### What share of O replaced by N gives ZrSiO4 (I4_1/a) the gap between filled and empty levels we are after

The question is simple: for which share of O replaced by N does the gap between filled and empty levels of ZrSiO4 (I4_1/a) come to 1.01 eV, within a margin of 0.07 eV? Calculations with PBEsol in VASP 6.6.1 supply the answer. Any answer has to come from a short list, since runs are available at 0, 3.12, 6.25 and 12.5 % and nowhere in between.

A first calculation at 6.25 % comes out at 0.86 eV. That is too low, and a single run does not show which way to go, so a second is made at 3.12 %. It gives 1.04 eV. The result is within the tolerance, so the search finishes after two runs. Between the runs, an interpolation puts exactly 1.01 eV at about 3.64 %.